Which of 12 crystals that contain silicon has a volume per atom of 18.8 Å³, within 0.6 Å³? Candidates are calculated one at a time with PBE using VASP.

The table below gives the known mean atomic mass of every candidate.

| candidate | mean atomic mass (u) |
|---|---|
| HfSi2B2 (Pn-3m) | 51.26 |
| Ca9Mg2Si5 (P1) | 34.36 |
| SiP2 (Pa-3) | 30.01 |
| SiB4N (F-43m) | 14.22 |
| Si3C (P6/mmm) | 24.07 |
| MgSi4N (F-43m) | 25.11 |
| Si4C (I4/m) | 24.87 |
| WSi4 (Im-3m) | 59.24 |
| SrSi (CsCl type) | 57.85 |
| Si3C (P6_3/mmc) | 24.07 |
| TaSi2 (P6_222) | 79.04 |
| HfSi3 (Cu3Au type) | 65.69 |

Among crystals that contain silicon, a higher mean atomic mass usually goes with a larger volume per atom. The search uses this to pick the next candidate.

The first candidate is Ca9Mg2Si5. Its volume per atom comes out as 27.5 Å³. The last result is too high. A lower mean atomic mass should help, so SiB4N (14.22 u) is calculated. It gives 7.3 Å³. By a straight line through the last two results, the target lies near a mean atomic mass of 25.69 u. The next candidate is MgSi4N, with 25.11 u. It gives 14.6 Å³. The last two results, joined by a straight line, suggest a mean atomic mass of about 31.38 u. SiP2 is nearest among those left, at 30.01 u. It gives 15.8 Å³. The search stops with no crystal found. To fit, a crystal would need a mean atomic mass of at least 30.01 u and at most 34.36 u. This follows from the results of four runs and from the rule used to pick candidates. No remaining candidate has such a mean atomic mass. The nearest value came from SiP2, which has 15.8 Å³.